Strain along [100] under uniaxial stress as a control on the transverse strain of CaZn2Cu3 (Cmmm)

We ask at which strain along [100] under uniaxial stress the transverse strain of CaZn2Cu3 (Cmmm) reaches 0.88 %, within 0.08 %, and answer this with r2SCAN calculations in VASP 6.6.1. It should be kept in mind that the calculations were restricted to -3, -1.5, +1.5 and +3 %.

A first calculation at +3 % gives a value of −0.78 %. The current value is too low, and the physics offers a clear guide here: a crystal that is stretched in one direction usually shrinks across it. Following this, the search turns to +1.5 %, where the value is −0.41 %.

A linear estimate from the last two results places the target near −3.7 %. We therefore run at −3 %, the closest available setting, and obtain 0.88 %. With the result now inside the tolerance, the search ends. It required three runs in all.